Finding a crystal with the right effective hole mass among crystals that contain tellurium

We have 13 crystals that contain tellurium, and we want the one whose effective hole mass comes to 0.65 mₑ, give or take 0.08 mₑ. Each candidate gets its own LDA calculation in GPAW. Before any of this, the structures had already been relaxed with PBEsol. From earlier calculations, we already know the band gap of each candidate:

| candidate | band gap (eV) |
|---|---|
| MnZn3Te3Se (Amm2) | 0.439 |
| Cs2TeCl6 (Fm-3m) | 2.485 |
| Li2AlGaTe4 (I-4) | 1.728 |
| Li8Te3O (Pm-3m) | 1.417 |
| KLiHgTe2 (I-4m2) | 0.434 |
| AuBiTe2O8 (P2) | 0.845 |
| Zn3Te2S (I-4m2) | 0.918 |
| AlInCu2Te4 (I-4) | 0.434 |
| Mg2Zn2Te3Se (Pm) | 0.648 |
| AlCd2AgTe4 (I-42m) | 0.726 |
| RbLuTe2 (R-3m) | 1.136 |
| MgZnCdTe3 (P6_3mc) | 0.859 |
| RbInTe2 (I4/mcm) | 0.945 |

We can use a trend from earlier results: among crystals that contain tellurium, the band gap and the effective hole mass mostly rise together. So when the effective hole mass should be larger, we pick a candidate whose band gap is larger. We start with Mg2Zn2Te3Se, and its effective hole mass comes out as 0.26 mₑ. With the value below the target, RbInTe2 is tried next for its larger band gap of 0.945 eV. The result is 0.68 mₑ. This is the one, so we stop the search here.